This entry records a search over biaxial strain in the (001) plane for ZrNb3 (Cmmm). The target is an in-plane stress of -2.076 GPa, within 0.400 GPa, and each run is a PBEsol calculation in VASP 6.6.1. The available runs cover -2.4, -1.2, +1.2 and +2.4 % and nothing in between.

The run at +2.4 % comes out at 2.517 GPa. With the value too high, I used what is known from physics: more stretching needs more tensile stress. That pointed me to +1.2 %, and the run gave 1.000 GPa. By a linear estimate from the last two runs, the target lies near -1.2 %. I run the closest available setting, -1.2 %, and get -1.159 GPa. A straight line through the last two runs reaches the target at about -2.2 %. The nearest setting available is -2.4 %, which gives -3.013 GPa. Neither -2.4 % nor -1.2 % gives a result within the tolerance, although these neighbouring settings bracket the target of -2.076 GPa. -1.2 % is the closer of the two, with -1.159 GPa. If the value changes linearly between them, the target lies at about -1.8 %.